Finding the biaxial strain in the (100) plane at which YScIn2N4 (Cm) reaches a given volume per atom

Our task is to locate the biaxial strain in the (100) plane that brings the volume per atom of YScIn2N4 (Cm) to 12.7 Å³, within 0.1 Å³, by means of PBE calculations in VASP 6.6.1. Runs may be carried out at -2, -1, 0, +1 and +2 %, and at no other settings.

The calculation at 0 %, our starting point, gives 13.1 Å³. Because stretching a crystal usually gives it more volume, a result that is too high tells us on which side of the current setting to look. The next run uses -2 % and yields 12.7 Å³. This agrees with the target within the tolerance, and the search concludes.